The question is which pressure brings the lattice parameter c of BiFeO3 (R3c) to 13.8293 Å, with a tolerance of 0.0800 Å. It is answered with PBE calculations in VASP 6.6.1. Only the following settings can be computed: 0, 5, 10, 15 and 20 GPa.

The search begins at 0 GPa, which gives 14.0131 Å. So far the result is too high. It is known that pressure usually shortens the lattice parameters. This points to 5 GPa as the next setting, and it gives 13.6348 Å. Between 0 GPa and 5 GPa no further setting is available, and the target of 13.8293 Å falls between their results. Neither is close enough. 0 GPa comes nearest with 14.0131 Å. A linear estimate puts the target at roughly 2.4 GPa.